**Searching crystals that contain boron for a chosen Grüneisen parameter**

Which of 9 crystals that contain boron has a Grüneisen parameter of 0.763, within 0.030? We calculate the Grüneisen parameter for one candidate at a time with PBEsol in Quantum ESPRESSO. We already know the shear moduli from earlier calculations. They are:

| candidate | structure | shear modulus (GPa) |
|---|---|---|
| In3BAs4 | P-43m | 32.6 |
| ZrHf2B6 | R-3m | 248.6 |
| Sc3SnB | Pm-3m | 73.4 |
| AlBP2 | P-4m2 | 74.9 |
| GaBAs2 | P-4m2 | 67.2 |
| Zr2VB6 | R-3m | 226.5 |
| AlBAs2 | R3m | 59.9 |
| Y2HfB6 | R-3m | 191.4 |
| BN | zinc blende | 388.2 |

A guide for crystals that contain boron: when the shear modulus is higher, the Grüneisen parameter is mostly larger. Earlier results show this.

The first candidate is Sc3SnB. Its Grüneisen parameter comes out as 1.286. The value is too high. Next comes In3BAs4, whose shear modulus is lower, at 32.6 GPa. It gives 0.714. A linear estimate from the last two points gives a shear modulus of about 36.1 GPa. Of those left, AlBAs2 comes nearest, with 59.9 GPa. It gives 0.751. So this crystal is the one. The search took three runs.